For MoO3 (single layer), we search for the biaxial strain in its plane that gives a mean nearest-neighbour distance of 1.764 Å within 0.001 Å. The calculations use revTPSS in VASP 6.6.1. The available settings are -1.2, 0, +1.2 and +2.4 %, and no others.

Our first run uses 0 % and returns 1.767 Å. So far the result is too high, and stretching a crystal usually moves its atoms apart. The search therefore continues with -1.2 % and obtains 1.764 Å. The result meets the target within the tolerance, and the search stops after two runs.